## Matching a wanted volume per atom across crystals of space group Pm-3m

Goal: a volume per atom of 33.40 Å³, within 0.90 Å³, among 14 crystals of space group Pm-3m. Candidates are calculated singly with PBEsol in VASP. The table below lists the mean atomic mass of every candidate, known beforehand.

| candidate | mean atomic mass (u) |
|---|---|
| Bi | 208.98 |
| Mg3SiC | 22.60 |
| Sc | 44.96 |
| Si | 28.09 |
| LaB6 | 29.11 |
| Pb | 207.20 |
| Mg | 24.30 |
| O | 16.00 |
| Ta | 180.95 |
| Ca | 40.08 |
| Ca3AsP | 45.23 |
| Pb2S3 | 102.12 |
| Y | 88.91 |
| Ni5Si8 | 39.86 |

Guide for the search: in earlier results for crystals of space group Pm-3m, a higher mean atomic mass mostly came with a larger volume per atom.

1. We start with O and obtain 7.54 Å³.
2. This is too low, so the next candidate has a higher mean atomic mass: Pb, at 207.20 u. It gives 32.23 Å³.
3. Too low, so we move to a higher mean atomic mass. For Bi, with 208.98 u, the result is 33.35 Å³.

The match is within the tolerance, so the search over crystals is complete.